The minimum direct gap of MoS2 (P6_3/mmc) was to be brought to 1.561 eV, within 0.007 eV, by choosing the strain along [1-100] under uniaxial stress. Each run used LDA in Quantum ESPRESSO. All structures were taken from prior relaxations with PBE+D3(BJ). Runs were possible only at 0, +1, +2 and +3 %.

Run 1 was made at +1 % and gave 1.656 eV. One run above the target left the direction open, so the next was made at +3 %. It gave 1.561 eV. The result fell inside the tolerance, so no further runs were made. The search took two runs.